There are 11 crystals of space group Pnma to choose from, and the aim is a minimum direct gap of 4.685 eV, within 0.200 eV. Each candidate's minimum direct gap is computed separately at the PBE level in GPAW. Structural relaxation had been carried out in advance with PBEsol.

Each candidate's mean atomic mass is known from the outset and appears in the table that follows.

| candidate | mean atomic mass (u) |
|---|---|
| SnTeO4 | 51.7 |
| BiSI | 122.6 |
| PbF2 | 81.7 |
| SnSO4 | 35.8 |
| InSnBr3 | 94.6 |
| YAlO3 | 32.8 |
| PbCl2 | 92.7 |
| CsCNO | 43.7 |
| Al2SiO5 | 20.3 |
| Ca2Si | 36.1 |
| SnSeO4 | 43.6 |

The choice is guided by earlier results for crystals of space group Pnma, in which the minimum direct gap is mostly smaller where the mean atomic mass is higher.

Starting with InSnBr3, one obtains a minimum direct gap of 1.997 eV. The value lies below the target, and CsCNO, whose mean atomic mass of 43.7 u is lower, is tried next. The result is 4.567 eV. The target of 4.685 eV is matched to within the tolerance, and the search among the crystals stops here.